This search covers 15 films with (001) faces that contain nitrogen and targets an ionisation energy of 3.24 eV within 0.20 eV. The ionisation energy is calculated for each candidate in turn, with PBEsol in VASP. From earlier calculations, the candidates have the following values of mean nearest-neighbour distance.

| candidate | crystal structure | film | mean nearest-neighbour distance (Å) |
|---|---|---|---|
| Ta2SbN5(001) | – | 10 Å, Sb at the surface | 1.9725 |
| YN(001) | rock salt | 9.7 Å | 2.3296 |
| NbNO(001) | P2_1/c | 10.2 Å | 1.9468 |
| SiGeN2O(001) | P2_1 | 19.2 Å | 1.6999 |
| SiN2(001) | Pa-3 | 4.4 Å | 1.5821 |
| Sc2Al3N5(001) | – | 10 Å, Sc at the surface | 2.0231 |
| ZrNF(001) | P2_1/c | 5.3 Å | 2.0062 |
| Sc3Ga2N5(001) | C2/m | 19.7 Å | 2.0663 |
| Zr2N2O(001) | Pnma | 8.4 Å | 2.0357 |
| HfMoN2O2(001) | C2/m | 13.0 Å | 1.8770 |
| TaSeN(001) | P2_1/c | 5.6 Å | 2.1100 |
| LuN(001) | rock salt | 9.4 Å | 2.2684 |
| TaNO(001) | C2/m | 19.2 Å | 1.9402 |
| Y2ScN3(001) | – | 15 Å, Sc at the surface | 2.2700 |
| ScInN2(001) | I4_1/amd | 6.8 Å | 2.2038 |

Since earlier results for films with (001) faces that contain nitrogen mostly pair a larger mean nearest-neighbour distance with a lower ionisation energy, we choose candidates accordingly.

Our first calculation, for Zr2N2O(001), yields 5.43 eV. The result is above the target. Next is YN(001), with a larger mean nearest-neighbour distance of 2.3296 Å, giving 3.22 eV. This is the crystal we were after, which completes the search.